Which of 10 crystals of space group P4/mmm that contain silicon reaches a density of 8.5 g/cm³ within 0.2 g/cm³? We answer this by calculating each candidate in turn with PBE in VASP 6.6.1.

Each candidate comes with a known mean atomic mass, listed below.

| candidate | mean atomic mass (u) |
|---|---|
| Si3Bi2TeSe2 | 98.5 |
| ZrRu4Si | 87.3 |
| PdRu5Si | 91.4 |
| In2SiH2 | 51.9 |
| IrSi4Ge2 | 64.3 |
| EuSiF | 66.3 |
| Si2N | 23.4 |
| Si2GeP3 | 37.0 |
| TaSi3 | 66.3 |
| Mo5Si2 | 76.6 |

The choice follows a trend in earlier results for crystals of space group P4/mmm that contain silicon: a higher mean atomic mass usually comes with a higher density. For Mo5Si2, the first candidate, we obtain a density of 8.0 g/cm³. The value falls short, so we move to ZrRu4Si, with a higher mean atomic mass of 87.3 u. It returns 8.5 g/cm³. With this result the search finds its crystal and stops after two runs.